Which of the 10 crystals with the bcc structure has an elastic constant C44 of 76 GPa, to within 4 GPa? The elastic constant C44 is calculated for one candidate at a time with rev-vdW-DF2 in CP2K 2026.2. The candidates and their mean nearest-neighbour distance, as found in earlier calculations, are as follows.

```
candidate  mean nearest-neighbour distance (Å)
In                                        3.30
Au                                        2.84
Ag                                        2.84
Tl                                        3.41
Li                                        3.00
Ta                                        2.86
Mo                                        2.73
Rb                                        4.83
W                                         2.75
Nb                                        2.86
```

The choice of candidate is guided by earlier results for crystals with the bcc structure: in these, the mean nearest-neighbour distance and elastic constant C44 mostly move in opposite directions, so a larger mean nearest-neighbour distance points to a lower elastic constant C44.

First, In is calculated, giving 10 GPa. Since the value is too low, Mo is tried next because of its smaller mean nearest-neighbour distance of 2.73 Å. Its result is 100 GPa. Since the value is too high, Li is tried next because of its larger mean nearest-neighbour distance of 3.00 Å. Its result is 12 GPa. As the value falls short of the target, a crystal with a smaller mean nearest-neighbour distance is chosen next. This is W, at 2.75 Å, and the result is 148 GPa. The result lies above the target. We therefore move to a larger mean nearest-neighbour distance and try Ta (2.86 Å), which gives 73 GPa. The value is close enough to 76 GPa, so this is the crystal required.